At what share of Sr replaced by Ag does the density of states near the Fermi level of Sr (fcc) reach 0.67 states/eV per atom, within 0.04 states/eV per atom? We answer this with PBE calculations in FLEUR. Before the calculations, the structures were relaxed using PBEsol. We can carry out calculations at 25, 50, 75 and 100 %, and at no other settings.

A first calculation at 25 % yields 0.99 states/eV per atom.

Starting from an extreme setting gave a value above the target. That leaves only the settings on one side, and 50 % comes next, at 0.68 states/eV per atom. That is within the tolerance of the target, so the search stops here.